The task is to find which of 12 crystals that contain oxygen comes to a mean nearest-neighbour distance of 1.9541 Å, allowing 0.0100 Å. The candidates are calculated with PBE in VASP, one at a time.

For every candidate, the mean atomic mass is already available, as shown below.

```
candidate             structure  mean atomic mass (u)
Ba2Hf4SnPbO12              Pmm2                  75.3
LuAlO3                      R3c                  50.0
MgSiO3                      R32                  20.1
Li3MnNi3O8                 R-3m                  25.3
ZrHf3O8                    Cmmm                  62.9
BaSr3Hf4O12               Im-3m                  65.3
MgGa2SiO6                 P-6m2                  28.8
MgZn3CdO5                    Cm                  41.3
BaLiLaTeO6                F-43m                  50.7
NaSbO3         cubic perovskite                  38.5
ZrHgB2O6                    R-3                  40.9
CuO2                       Cmcm                  31.8
```

Earlier results for crystals that contain oxygen show that those with a higher mean atomic mass mostly also have a larger mean nearest-neighbour distance. This was used to guide the choice of candidates.

For the first candidate, BaSr3Hf4O12, the calculated mean nearest-neighbour distance is 2.2463 Å.

This is too high, so the next candidate has a lower mean atomic mass: NaSbO3, with 38.5 u. It gives 2.1447 Å.

The value is too high. The next choice is therefore Li3MnNi3O8, which has a lower mean atomic mass of 25.3 u, and its result is 1.9535 Å.

This result is close enough to the target of 1.9541 Å, so the search ends with this crystal after three runs.